Finding a target effective electron mass among crystals of space group I4mm

Using PBEsol in Quantum ESPRESSO, we calculate the effective electron mass of 12 crystals of space group I4mm one by one until one reaches 0.65 mₑ, within 0.03 mₑ.

For each candidate, the minimum direct gap is already known from previous calculations:

```
candidate    minimum direct gap (eV)
LaScCdO4                         1.7
NaLi2CuO2                        2.8
LaAlPbO4                         2.4
Cs2AgBiIBr5                      2.1
Ca4SbAsO                         1.2
RbLi2CuO2                        3.1
LaMgScO4                         2.9
KLi2CuO2                         3.1
TiSnPb2O6                        2.6
Hg2IBr                           2.2
HfTiGe2O6                        2.6
ZrHfPb2O6                        2.6
```

For crystals of space group I4mm, previous results suggest a simple guide: where the minimum direct gap is larger, the effective electron mass is mostly larger as well. The candidates are picked with this in mind.

1. First calculated is TiSnPb2O6, and the result is 0.32 mₑ.
2. The value is too low. A larger minimum direct gap should help, so RbLi2CuO2 (3.1 eV) is next. Its result is 0.72 mₑ.
3. The value is too high. A smaller minimum direct gap should help, so LaMgScO4 (2.9 eV) is next. Its result is 0.63 mₑ.

That is within the tolerance of the target, and this crystal is the one we wanted.